Target: a maximum zone-centre phonon frequency without LO shift of 150 cm⁻¹, within 20 cm⁻¹, among 8 crystals that contain cerium. Calculations run one candidate at a time, with LDA in VASP.

Each candidate and its mean nearest-neighbour distance, computed earlier:

```
candidate             mean nearest-neighbour distance (Å)
Ce3Ga (Cu3Au type)                                 3.1634
Ce2ZrSe6 (P-3m1)                                   2.7931
CeSeO (half-Heusler)                               2.6757
Ce2ZrS6 (P-3m1)                                    2.6773
CeO2 (rutile)                                      2.2244
CeTeO (half-Heusler)                               2.8456
CeB6 (Pm-3m)                                       1.8084
CeO2 (fluorite)                                    2.3222
```

Earlier results for crystals that contain cerium show that those with a larger mean nearest-neighbour distance mostly have a lower maximum zone-centre phonon frequency without LO shift. This guides the choice. The first candidate is CeO2 (rutile). Its maximum zone-centre phonon frequency without LO shift comes out as 654 cm⁻¹. That is too high, so the next candidate should have a larger mean nearest-neighbour distance: Ce2ZrSe6, with 2.7931 Å, which gives 212 cm⁻¹. A linear estimate from the last two results points to a mean nearest-neighbour distance near 2.8729 Å. The closest remaining candidate is CeTeO, at 2.8456 Å, which gives 193 cm⁻¹. Since the value is too high, Ce3Ga is tried next for its larger mean nearest-neighbour distance of 3.1634 Å. It gives 145 cm⁻¹. The search ends here, with this crystal as the answer.